### Memo: share of Zn replaced by Al needed to reach a target lattice parameter c for Zn5Au (P-62m)

The task is to locate the share of Zn replaced by Al at which Zn5Au (P-62m) reaches a lattice parameter c of 4.8736 Å, with a tolerance of 0.0200 Å. Calculations were done with HSE06 in the unnamed code. Only the following settings can be checked: 0, 3.33, 6.67 and 20 %.

The first run, at 0 %, gives 4.4347 Å.

Run one was made at the end of the range and returned too low a value. That leaves settings on one side only. 6.67 % comes next and gives 4.7727 Å.

Continuing in the same direction to 20 % yields 4.8771 Å.

This lies within tolerance of the target of 4.8736 Å, and the search ends after three runs.